## Matching a required mean nearest-neighbour distance within crystals of space group Pm

Which of 11 crystals of space group Pm has a mean nearest-neighbour distance of 2.5004 Å, within 0.0200 Å? The mean nearest-neighbour distance is calculated with MACE-MPA-0 in MACE, one candidate at a time. The mean atomic mass of each candidate is already known:

```
candidate     mean atomic mass (u)
ZrPt3Si2Ge2                  109.7
Zr2Pt2Si3Ge                   91.2
Hf2TiTaO8                     59.5
Ni4Ir4Si5Ge3                  85.1
Mg6TeSe3S2                    47.9
GaSbPN                        59.1
Mg4ZnCdO6                     30.9
ZrHfNiP                       89.8
Ga2B2Sb3As                    75.2
Ni4Pd4Si5Ge3                  63.7
Y2GaInN4                      52.3
```

Among crystals of space group Pm, those with a higher mean atomic mass have mostly had a larger mean nearest-neighbour distance in earlier results, and the search uses this.

For Zr2Pt2Si3Ge, the first candidate, the mean nearest-neighbour distance is 2.5513 Å. This is too high, so the next candidate has a lower mean atomic mass: ZrHfNiP, with 89.8 u. It gives 2.4945 Å. This is within the tolerance, and the search stops at this crystal after two runs.